This part of the data set asks at which biaxial strain in the (001) plane the mean nearest-neighbour distance of CsYHgSe3 (Cmcm) reaches 2.850 Å, within 0.002 Å. The answer comes from calculations with PBEsol in VASP. Within this data set, results can only be looked up at -1, 0, +1 and +2 %.

The first setting tried is -1 %, and the result is 2.819 Å. At this point the value is too low. The search continues on the side given by the fact that stretching a crystal usually moves its atoms apart, which leads to +1 % and a result of 2.840 Å. Drawing a straight line through the last two results puts the target near +2.0 %. The closest setting that can be used is +2 %, and it gives 2.851 Å. The result is within the tolerance, so the search stops here.

The following table gives each of these runs in turn, in the same order as they were carried out.

\begin{tabular}{lr}
\hline
strain (\%) & mean nearest-neighbour distance (Å) \\
\hline
-1 & 2.819 \\
1 & 2.840 \\
2 & 2.851 \\
\hline
\end{tabular}